At which pressure does the density of Si6GeSn (P-42m) reach 3.61 g/cm³, within 0.01 g/cm³? SevenNet-0 calculations in SevenNet are used to find out. No settings other than 0, 1.5, 3 and 6 GPa can be run.

The search begins at 3 GPa, with a result of 3.50 g/cm³. The current value is too low. It is known that pressure raises the density. Accordingly, 6 GPa comes next and yields 3.61 g/cm³. This is within the tolerance, so the search ends after two runs.